Our goal: tune the biaxial strain in the (100) plane until the effective electron mass of FeAsS (P2_1/c) comes to 2.194 mₑ, to within 0.030 mₑ. Each run is an LDA calculation done in GPAW. The list of possible settings is short: -3, -2, -1 and 0 %. Nothing outside that list can be run.

The first run is at 0 %, and it gives 2.717 mₑ.
Since the first run sat at one end of the range and its value was already too high, there is only one direction left to go. So we move to −1 %, which gives 2.540 mₑ.
Putting a straight line through the last two results puts the target at roughly −3.0 %. The closest setting is −3 %, and there we get 2.208 mₑ.
That is within the tolerance, and the search stops after three runs.